At what biaxial strain in the (001) plane does the volume per atom of CaBrCl (P2/m) come to 31.81 Å³, give or take 0.06 Å³? This search answers the question with MACE-MPA-0 calculations run in MACE. Runs are available at -2.4, -1.2, 0, +1.2 and +2.4 % and at no other settings.

We begin at 0 % and obtain 31.70 Å³. The value obtained so far is too low. Since stretching a crystal usually gives it more volume, the next run uses +1.2 %, which gives 31.84 Å³. The target is reached at +1.2 %, where the result is 31.84 Å³. In total the search needed two runs.